Worked exercise: from a list of 10 crystals of three elements, identify one with a band gap of 1.3 eV, give or take 0.2 eV. The calculations use PBE0 in VASP 6.6.1 and are done one by one. All geometries were taken from earlier relaxations with PBEsol.

We start from the following table, which gives the known mean atomic mass of each candidate.

| candidate | structure | mean atomic mass (u) |
|---|---|---|
| ZnCdSe2 | P-4m2 | 84 |
| In2AsP | R3m | 84 |
| CaZnF4 | Cmmm | 30 |
| Ba4Nb2O9 | P6_3/m | 59 |
| LuVO4 | I4_1/amd | 48 |
| Lu3GaO6 | R3 | 69 |
| ZrSiO4 | P-4m2 | 31 |
| HgZnTe2 | P3m1 | 130 |
| ZnCdSe2 | P3m1 | 84 |
| ScGa3O6 | R3 | 35 |

Previous results for crystals of three elements suggest that a higher mean atomic mass generally accompanies a smaller band gap. The choice of candidate is guided by this.

1. Take Ba4Nb2O9 first. Its calculated band gap is 5.9 eV.
2. To bring the value down, we move to HgZnTe2, whose mean atomic mass of 130 u is higher. Its result is 1.4 eV.

That matches the target of 1.3 eV, so this crystal is the one sought.